Here it is shown how the biaxial strain in the (001) plane can be found at which the density of Mg2Cd2TeSe3 (Cm) equals 4.34 g/cm³ to within 0.01 g/cm³. Each run is a calculation with PBE in Quantum ESPRESSO 7.5. It should be kept in mind that runs are possible at -1.2, 0, +1.2 and +2.4 % and at no other settings.

To begin with, a calculation is made at 0 %. It gives 4.42 g/cm³.

So far the result is too high. It is known that stretching a crystal usually lowers its density. Accordingly, +2.4 % is tried next, and 4.34 g/cm³ is obtained. The target is reached at +2.4 % with 4.34 g/cm³, and no further runs are needed.